Screening crystals that contain phosphorus by effective electron mass

Calculations with PBEsol in FLEUR are run on one candidate at a time to find which of 11 crystals that contain phosphorus has an effective electron mass of 0.112 mₑ, within 0.008 mₑ.

The table below shows the minimum direct gap of every candidate, as known from earlier calculations.

```
candidate             minimum direct gap (eV)
B2SbP (P-4m2)                           0.649
BP (zinc blende)                        3.382
B6P (R-3m)                              2.419
KMgP (P4/nmm)                           1.805
Ga2AsP (P-4m2)                          1.044
Mg6AsP3 (R-3m)                          0.618
GaP (zinc blende)                       1.817
AlGa2P2N (Imm2)                         0.362
Al4SbAs2P (Pmm2)                        0.682
LiZnP (half-Heusler)                    1.633
Al3AsP2 (P3m1)                          2.347
```

The choice of candidates followed a trend seen in earlier results for crystals that contain phosphorus, where a larger minimum direct gap mostly comes with a larger effective electron mass. The first candidate is Mg6AsP3, which gives 0.289 mₑ. That result is too high, so the next candidate is a crystal with a smaller minimum direct gap: AlGa2P2N, whose minimum direct gap is 0.362 eV. It gives 0.110 mₑ. That result matches the target of 0.112 mₑ, so this crystal is the one that was sought.